# Search among crystals of space group Pmm2 that contain rhodium for a given maximum atomic spin moment

This section searches 8 crystals of space group Pmm2 that contain rhodium for one with a maximum atomic spin moment of 1.71 μB to within 0.03 μB, calculating the maximum atomic spin moment of each candidate in turn with PBEsol in VASP. The density of states near the Fermi level of each candidate, known from earlier calculations, is listed below.

```
candidate   DOS within 0.2 eV of the Fermi level (states/eV per atom)
CoNi2Cu2Rh                                                       1.27
NiPd2Rh                                                          1.72
Co6RhRu                                                          1.13
Co2NiRh                                                          1.01
CoCu2Pt2Rh                                                       1.17
Co3RhRu4                                                         1.18
CoCu2RhIr2                                                       1.21
Co6NiRh                                                          1.00
```

Among crystals of space group Pmm2 that contain rhodium, a higher density of states near the Fermi level mostly goes with a smaller maximum atomic spin moment, according to earlier results. The choice of the next candidate follows this trend. First, NiPd2Rh is calculated, giving 0.71 μB. Too low. Moving to a lower density of states near the Fermi level, CoCu2Pt2Rh (1.17 states/eV per atom) is calculated next and gives 1.87 μB. A straight line through the previous two results gives a density of states near the Fermi level of about 1.25 states/eV per atom for the target. Next is CoNi2Cu2Rh (1.27 states/eV per atom), the nearest remaining, with 1.71 μB. CoNi2Cu2Rh meets the target with 1.71 μB, after three runs.